The aim is to find the biaxial strain in the (001) plane at which the Fermi velocity of YNiC2 (Amm2) equals 3.45 ×10⁵ m/s to within 0.01 ×10⁵ m/s. Calculations were performed with LDA in GPAW 26.7.0. Within this data set, the setting takes the values -3, -2, -1 and 0 % only.

Starting at 0 %, the calculation gives 3.56 ×10⁵ m/s.

A value that is too high at the very end of the range leaves only the settings on one side to be tried, and the search accordingly moved to -1 %, where the result was 3.45 ×10⁵ m/s. This value lies within the tolerance of the target, and the search stops here.